This study addressed the share of Si replaced by Ge required for a volume per atom of 12.62 Å³ in Si5SnC6 (Cm), within 0.07 Å³. The volume per atom was calculated with r2SCAN using VASP 6.6.1. Only the settings 0, 20, 60, 80 and 100 % were available for the calculations.

We started at 80 % and obtained 12.34 Å³. The result fell short of the target. Since one run could not indicate the direction, a further run followed at 60 %, which gave 12.04 Å³. A straight line through the last two runs reached the target at about 99 %. The nearest available setting, 100 %, gave 12.61 Å³. The result was accordingly accepted as matching the target of 12.62 Å³, and the search was stopped.